Using r2SCAN in VASP 6.6.1, we look for the biaxial strain in the (010) plane at which AlIn3Sb4 (Cm) reaches a mean nearest-neighbour distance of 2.7836 Å, allowing 0.0020 Å either way. Only a fixed set of settings is available for runs, namely 0, +1, +2 and +3 %.

We start at 0 % and get 2.7561 Å.

The value so far is too low. Since stretching a crystal usually moves its atoms apart, the next setting to try is +1 %, and it gives 2.7702 Å.

The last two runs, joined by a straight line, point to about +2.0 %. So we take +2 %, the closest available setting, which gives 2.7838 Å.

This is close enough to the target of 2.7836 Å, which ends the search after three runs.